# Searching crystals of space group P3m1 for one with a wanted longitudinal speed of sound

Finding which of the 12 crystals of space group P3m1 has a longitudinal speed of sound of 5.269 km/s, within 0.100 km/s, meant calculating the candidates one after the other, which I did with MACE-MPA-0 in MACE. Each candidate's volume per atom was already available from earlier calculations, and the table below lists them.

```
candidate    volume per atom (Å³)
In6As5P                      29.2
ZrTaNb2N4                    11.1
GaAlAs2                      23.6
Be2Cd4Se3S3                  23.8
Y6AlGaN8                     16.0
MgCuSeS                      22.4
GaInN2                       13.8
ZnCuO2                       12.1
VWCN                          9.6
MgSiAs2                      25.2
Si2Ge3C                      18.4
NiCuSn2                      18.4
```

For crystals of space group P3m1, earlier results show the volume per atom and longitudinal speed of sound mostly move in opposite directions: where the volume per atom is larger, the longitudinal speed of sound is mostly lower. That guided the choice.

For NiCuSn2, the first one I calculated, the result was 4.048 km/s.

Being too low, the result pointed to a crystal with a smaller volume per atom. That was ZnCuO2, at 12.1 Å³, with a result of 5.326 km/s.

That makes this crystal the one being looked for, and the search stops here.